Finding a crystal with a set interlayer binding energy among sheets that contain gallium

Which of 8 sheets that contain gallium reaches an interlayer binding energy of 0.3394 J/m²? A deviation of up to 0.0050 J/m² is accepted. The candidates are calculated one after the other, using MACE-MPA-0+D3(BJ) in MACE 0.3.16. The layer spacing of each candidate is known from earlier calculations. The values are listed below.

| candidate | form | layer spacing (Å) |
|---|---|---|
| GaInTeSe | turned 180°, Se over Te | 9.055 |
| Ga2SeS | turned 180°, S over a hollow | 7.892 |
| GaSe | turned 180°, Se over a hollow | 7.903 |
| GaInSeS | turned 180°, Se over a hollow | 7.947 |
| GaInSe2 | parallel, Se over Se | 9.223 |
| Ga2TeSe | parallel, Te over Ga | 8.091 |
| GaTe | turned 180°, Te over Ga | 8.206 |
| GaInS2 | turned 180°, S over a hollow | 7.882 |

Guide for the search: earlier results for sheets that contain gallium. In these, the interlayer binding energy is mostly lower where the layer spacing is larger.

GaSe is calculated first. It gives 0.3155 J/m².

The last result is too low. A crystal with a smaller layer spacing is next. This is GaInS2, with a layer spacing of 7.882 Å. It gives 0.3386 J/m².

Its value meets the target of 0.3394 J/m² within the tolerance. The search stops with this crystal.